## Volume per atom of WSeS (R3m) as a function of biaxial strain in the (0001) plane

This search finds the biaxial strain in the (0001) plane that brings the volume per atom of WSeS (R3m) to 18.88 Å³, with a tolerance of 0.03 Å³. All runs were done with PBE+D3(BJ) in GPAW. Keep in mind that the calculations are available at -0.75, 0, +0.75 and +1.5 % and at no other settings.

A first calculation at 0 % returns 18.46 Å³. The current value is too low, and stretching a crystal usually gives it more volume. This points to +1.5 % as the next setting. The run gives 18.87 Å³. That meets the target within the tolerance, which ends the search after two runs.